Screening films that contain oxygen for a chosen electron affinity

The target is an electron affinity of 6.27 eV, within 0.20 eV, among 9 films that contain oxygen. Each candidate is calculated separately with rev-vdW-DF2 in CP2K. The crystal structures come from an earlier relaxation with PBEsol.

For each candidate, the band gap is known from earlier calculations:

| candidate | crystal structure | film | band gap (eV) |
|---|---|---|---|
| HfO2(100) | P4_2/nmc | 5.4 Å | 2.61 |
| SiO2(001) | P4_12_12 | 7.0 Å | 3.91 |
| ZnSb2O6(100) | P4_2/mnm | 7.0 Å | 1.53 |
| Ba3In2O6(101) | I4/mmm | 12.4 Å | 0.98 |
| Ba2Cu2O3(100) | – | 13 Å, Ba at the surface | 1.74 |
| GaInO3(001) | C2/m | 11.8 Å | 0.57 |
| TaNO(001) | C2/m | 19.2 Å | 1.72 |
| In2O3(110) | C2/m | 9.5 Å | 0.92 |
| BaCu2PbO3(100) | – | 13 Å, Pb at the surface | 1.05 |

Earlier results for films that contain oxygen show that those with a larger band gap mostly have lower values of electron affinity. This guides the choice.

The search starts with HfO2(100): 2.30 eV.

Too low. Moving to a smaller band gap, the next candidate is GaInO3(001) (0.57 eV), which yields 6.22 eV.

The search therefore ends here with the crystal sought.